## Selection from crystals of space group P3m1 by density of states near the Fermi level

Calculations with LAK in VASP are performed on one candidate at a time to find which of 14 crystals of space group P3m1 has a density of states near the Fermi level of 0.210 states/eV per atom, within 0.020 states/eV per atom. The calculations were carried out on structures that had already been relaxed with rev-vdW-DF2. The following table gives the mean atomic mass of every candidate, which is known in advance.

\begin{tabular}{lr}
\hline
candidate & mean atomic mass (u) \\
\hline
B2TeC & 40.31 \\
CdSiNCl & 47.49 \\
Ti2SbAsTe5 & 103.38 \\
Al2CuPbS5 & 53.89 \\
Ti2PtTe4Se2 & 106.57 \\
NbWTeSe3 & 106.88 \\
InGe2SbO5 & 51.31 \\
ReSnTe4 & 135.89 \\
Si4GeC3 & 27.63 \\
MoSnTe4 & 120.84 \\
Ti2MoSe4S2 & 63.52 \\
AuGe2SbO5 & 60.44 \\
NbWSe3S & 90.95 \\
Sn2Te2SeS & 100.61 \\
\hline
\end{tabular}

For crystals of space group P3m1, it is known from earlier results that the density of states near the Fermi level is mostly higher where the mean atomic mass is higher. This relation served as a guide in the search. The first crystal examined is Sn2Te2SeS, and its density of states near the Fermi level is 0.489 states/eV per atom. This result is too high, so a crystal with a lower mean atomic mass is taken next: InGe2SbO5, with a mean atomic mass of 51.31 u. It gives 0.291 states/eV per atom. A straight-line estimate through the latest two results gives a mean atomic mass of about 31.14 u. Of the candidates not yet calculated, Si4GeC3 lies nearest, at 27.63 u, and yields 0.172 states/eV per atom. The last two results, joined by a straight line, indicate a mean atomic mass of approximately 35.19 u. The candidate closest to this, B2TeC (40.31 u), gives 0.203 states/eV per atom. This crystal meets the target within the tolerance and is thus the one being looked for.